The target is a formation energy of -1.523 eV/atom within 0.100 eV/atom. Candidates are 16 crystals that contain zirconium, calculated successively with PBE in CP2K. The table gives the known mean atomic mass of every candidate.

```
candidate,structure,mean atomic mass (u)
ZrTiNb2Si4,Pmmm,55
SrZrAl2Ge2,Imm2,63
ZrTiN2O,Cc,37
Lu2Zr3Al3,Amm2,88
ZrHf2TiO8,P-42m,52
ZrSn2Pb3O9,P-3m1,73
ZrZn3,Cu3Au type,72
ZrHfTi2Cr8,P3m1,65
ZrSi4GeN8,Pm,28
BaZrPb2O7,Imma,69
ZrTiO4,Cmmm,34
ZrCoSi2,P4/mmm,52
Ba2ZrSnO6,Fm-3m,58
Ba3SrZr4O12,Pm,53
ZrAl2PbO6,Imm2,45
Mg2ZrSiO6,R3,26
```

Among crystals that contain zirconium, a higher mean atomic mass has mostly gone with a higher formation energy in earlier results, and this guides the search.

For Mg2ZrSiO6, the first candidate, the formation energy is -2.817 eV/atom. This is too low, so a crystal with a higher mean atomic mass follows: ZrAl2PbO6 (45 u), giving -2.570 eV/atom. To raise the result, the next candidate has a higher mean atomic mass: Ba2ZrSnO6 at 58 u, yielding -2.706 eV/atom. Against the rule of thumb, the value for Ba2ZrSnO6 moved away from the target. The mean atomic mass is therefore only a partial guide, and the search proceeds. Since the value lies below the target, we turn to ZrSn2Pb3O9, whose mean atomic mass is higher at 73 u. It gives -1.593 eV/atom. This crystal is the one sought, and the search ends.